**InAuTeSe (R3m): adjusting strain along [0001] under uniaxial stress to reach a given volume per atom**

The question is which strain along [0001] under uniaxial stress gives InAuTeSe (R3m) a volume per atom of 33.552 Å³, allowing a deviation of 0.030 Å³. I answer it with MACE, at the MACE-MPA-0 level. For this question I am restricted to runs at 0, +0.8, +1.6 and +2.4 %.

At 0 % the result is 32.944 Å³. So far the result is too low. It is known that stretching a crystal usually gives it more volume. This points me to +1.6 %, and that run gives 33.355 Å³. A straight line through the last two runs reaches the target at about +2.37 %. The nearest setting available is +2.4 %, which gives 33.563 Å³. This result lies close enough to 33.552 Å³, and the search ends after three runs.